We look for a crystal among 11 gallium-doped crystals whose substitution energy is -0.80 eV, to within 0.07 eV. Each candidate is calculated in turn with MACE-MPA-0, using MACE.

For each candidate, the change in volume per atom is already known from previous calculations. The values are:

| candidate | crystal structure | defect | change in volume (%) |
|---|---|---|---|
| AlPt3 | Cu3Au type | Ga-doped, cell of 32 atoms | 0.2 |
| Ru4SiGe3 | R3 | Ga-doped, cell of 32 atoms | 0.3 |
| AlIn3Sb2P2 | Cm | Ga-doped, cell of 32 atoms | 0.4 |
| ZnCd3Se2S2 | Pm | Ga-doped, cell of 32 atoms | -1.3 |
| MgHg2Te2S | P3m1 | Ga-doped, cell of 24 atoms | -0.2 |
| InPt3 | Cu3Au type | Ga-doped, cell of 32 atoms | -1.0 |
| Li | hcp | Ga-doped, cell of 72 atoms | -1.5 |
| HgPd | P4/mmm | Ga-doped, cell of 32 atoms | -0.7 |
| Si5Ge6Sn | Pm | Ga-doped, cell of 24 atoms | 0.8 |
| CdSnO3 | R32 | Ga-doped, cell of 30 atoms | -2.2 |
| Al3CoCuIr | P4mm | Ga-doped, cell of 24 atoms | 0.3 |

Earlier results for gallium-doped crystals show that those with a larger change in volume per atom mostly have a higher substitution energy. This guides the choice of the next candidate.

The search begins with Ga-doped MgHg2Te2S. Its calculated substitution energy is 1.11 eV. Since the value is too high, the next candidate is Ga-doped CdSnO3, with a smaller change in volume per atom of -2.2 %. Its result is -1.00 eV. That is below the target, so we choose Ga-doped Li, whose change in volume per atom of -1.5 % is larger. It gives -0.83 eV. The search is complete after three runs, with this crystal as the result.